### Search over pressure for a set melting point of Au (fcc)

The question is which pressure brings the melting point of Au (fcc) to 1288.8 K, within 20.0 K. Calculations with PBEsol in VASP answer it. A machine-learned potential gave a first melting point, which was then corrected to PBEsol. The available settings are 0, 2, 4 and 6 GPa. No others can be run.

The search starts at 0 GPa. The result is 1107.0 K.

The first setting lay at the edge of the range. The resulting value was too low. The search could only continue in one direction. It continued with 4 GPa. The value there is 1301.4 K.

The value falls inside the tolerance. The search took two runs in all.